Si5Ge (P-3m1): locating a target transverse strain as a function of strain along [0001] under uniaxial stress

This search addresses the strain along [0001] under uniaxial stress at which Si5Ge (P-3m1) attains a transverse strain of 0.36 % (tolerance 0.03 %), using VASP at the r2SCAN level. No settings other than -2, -1, +1 and +2 % were available for the calculations.

A value of −0.30 % results from the initial calculation at +2 %.

+1 % was tried next, because the value so far was too low and a crystal that is stretched in one direction usually shrinks across it. It gave −0.15 %.

A linear estimate from the last two runs places the target near −2.4 %, so the closest available setting, −2 %, is used next and yields 0.34 %.

The result falls within the tolerance, and the search was terminated at this point.